The volume per atom of GeO2 (P6_222) should come to 15.772 Å³, within 0.100 Å³. I searched for the pressure that does this, using PET-OMat-S+D3(BJ) in UPET. Keep in mind that the settings are limited to 0, 4, 8 and 12 GPa.

The starting point was 0 GPa, which gave 16.552 Å³.

We are too high at this point. It is known that pressure lowers the volume per atom. That points to 4 GPa, which gives 15.834 Å³. This lies within the tolerance of the target. The search took two runs.